Goal: a minimum optical phonon frequency of 225.1 cm⁻¹ for SiSnC2 (P-4m2), within 0.4 cm⁻¹, by choice of biaxial strain in the (110) plane. The runs are done with PBEsol in VASP. The calculations can be set up for the following settings and no others: -3, -1.5, 0, +1.5 and +3 %.

The first run, at 0 %, gives 230.2 cm⁻¹.

Too high, but a single point does not tell the direction. The second run, at −3 %, gives 233.5 cm⁻¹.

A straight line through the last two runs reaches the target at about +4.6 %. The nearest available setting is +3 %, which gives 225.0 cm⁻¹.

The result lies within the tolerance, and the target of 225.1 cm⁻¹ is met after three runs.